The Young's modulus should be 231 GPa, within 10 GPa. Candidates: 11 crystals that contain molybdenum, calculated in turn with PET-OMAD-S in UPET. From earlier calculations, the formation energy of each candidate is known:

| candidate | structure | formation energy (eV/atom) |
|---|---|---|
| ZrHfTi2MoN5 | Cm | -1.614 |
| NbMo3 | P2/m | -0.057 |
| HfMoSi | Fmmm | -0.556 |
| Al5Mo | P6_322 | -0.228 |
| HfMo5N6 | C2/m | -0.771 |
| Mo2Si5C7 | R3m | 0.000 |
| TiMoN | I-4m2 | -0.975 |
| HfMoN | P3m1 | -0.894 |
| NbWMo6 | Pmmm | -0.042 |
| NbV4Mo | F-43m | -0.013 |
| Ta3Mo3CN5 | P2 | -0.891 |

For crystals that contain molybdenum, earlier results link formation energy and Young's modulus: where the formation energy is higher, the Young's modulus is mostly lower. This sets the order of the search. Run 1, NbMo3: 216 GPa. The result is too low. Moving to a lower formation energy, Al5Mo at -0.228 eV/atom gives 225 GPa. That is within the tolerance around the target of 231 GPa, so this crystal is the answer. The search took two runs.